Question: which of 12 films with (100) faces that contain iridium has a surface energy of 1.791 J/m², within 0.040 J/m²? The surface energy is calculated for one candidate at a time with PBEsol in the unnamed plane-wave code.

The table below lists the mean nearest-neighbour distance of each candidate, taken from earlier calculations.

| candidate | crystal structure | film | mean nearest-neighbour distance (Å) |
|---|---|---|---|
| Ba2IrO4(100) | I4/mmm | 4.0 Å | 2.15 |
| CoIrSiGe(100) | P2_1 | 4.6 Å | 2.39 |
| IrGeP(100) | Pmn2_1 | 10.1 Å | 2.34 |
| Cu5Ir(100) | C2/m | 18.8 Å | 2.52 |
| CoNiIrSi6(100) | Imm2 | 3.8 Å | 2.30 |
| IrRu(100) | C2/m | 13.2 Å | 2.63 |
| ZnGaCuIr(100) | I-4m2 | 5.7 Å | 2.55 |
| IrSnSe(100) | P2_1/c | 11.8 Å | 2.49 |
| K4IrO4(100) | I4/m | 15.6 Å | 2.22 |
| AgIrSi2(100) | Pmn2_1 | 5.4 Å | 2.36 |
| NiIr2Si6(100) | I4/mmm | 7.9 Å | 2.36 |
| TiIrO4(100) | Cmmm | 9.6 Å | 1.92 |

For films with (100) faces that contain iridium, earlier results link a larger mean nearest-neighbour distance to a higher surface energy in most cases. The choice of candidates follows that trend. A first calculation for CoNiIrSi6(100) returns 1.697 J/m². Too low. Moving to a larger mean nearest-neighbour distance, the next candidate is IrGeP(100) (2.34 Å), which gives 1.824 J/m². Since this crystal fits, the search stops after two runs.